# Tuning the in-plane stress of AlMo3 (Pm-3n) by biaxial strain in the (001) plane

Which biaxial strain in the (001) plane gives AlMo3 (Pm-3n) an in-plane stress of −14.4 GPa? The tolerance is 1.0 GPa. Runs with PET-OMAD-S in UPET settle this. Each run must use one of the settings -2.4, -1.2, +1.2 and +2.4 %.

Starting at +1.2 % gives a value of 5.7 GPa. The result up to now is too high. The relevant fact is that more stretching needs more tensile stress. This points toward −2.4 %. At −2.4 % the value is −13.9 GPa. This value counts as a match for the target of −14.4 GPa. The search ends here.